# Target lattice parameter a of SrCaRu2O6 (I-42m) via control of pressure

Target: lattice parameter a of SrCaRu2O6 (I-42m) equal to 5.451 Å, tolerance 0.009 Å. Variable: pressure. Method: PET-OMat-S. Program: UPET 0.3.1. Runs are available only at the following settings: 0, 4, 8 and 12 GPa.

Starting at 12 GPa, the result is 5.383 Å. The current result is too low. It is known that pressure usually shortens the lattice parameters. Accordingly, 8 GPa is chosen next. Result: 5.424 Å. The last two results, joined by a straight line, put the target near 5.4 GPa. The run is made at 4 GPa, the closest available setting, and gives 5.468 Å. 4 GPa and 8 GPa are neighbouring settings, and the target of 5.451 Å lies between their results. Neither result is within the tolerance. The closer one is obtained with 4 GPa: 5.468 Å. Linear interpolation between the two results reaches the target at about 5.5 GPa.